# Crystals that contain oxygen: identification of a crystal with a specified refractive index at 589 nm with excitons

A crystal with a refractive index at 589 nm with excitons of 1.88 (tolerance 0.02) is sought among 16 crystals that contain oxygen. Each candidate is calculated in turn, using HSE06+BSE in VASP. Geometries: relaxed earlier with r2SCAN.

The candidates are listed with their known mean atomic masses:

```
candidate                  mean atomic mass (u)
ZrSiO4 (I4_1/amd)                         30.55
Sr3CaO4 (Pm-3m)                           45.87
Hf3SiO8 (Immm)                            57.63
ZnO2 (Pa-3)                               32.46
Sr2TaAlO6 (Fm-3m)                         47.92
Sr2SiGeO6 (Fm-3m)                         37.19
Sr6TiO8 (Fm-3m)                           46.77
NbInO4 (P2/c)                             45.29
AlInO3 (R32)                              37.96
MgSiO3 (R3c)                              20.08
MgHfO3 (R3c)                              50.16
Ba2Nb2O7 (C2/m)                           52.04
Mg3ZnSi2O8 (R-3m)                         23.03
BaTi2PbO6 (Pmm2)                          53.63
MgZnO2 (Pmmn)                             30.42
LiTaO3 (cubic perovskite)                 47.18
```

Earlier results for crystals that contain oxygen show that those with a higher mean atomic mass mostly have a higher refractive index at 589 nm with excitons. This trend, which holds for crystals that contain oxygen, was used to guide the choice. Starting with AlInO3, a refractive index at 589 nm with excitons of 1.99 is obtained. The value exceeds the target. A lower mean atomic mass is chosen, that of ZrSiO4 (30.55 u), giving 2.04. ZrSiO4 does not follow the rule of thumb: its result moved away from the target. Factors besides the mean atomic mass matter. Search continued. To bring the value down, MgSiO3 is calculated (mean atomic mass 20.08 u, lower): 1.86. With this result the search ends, since this crystal is the one being looked for.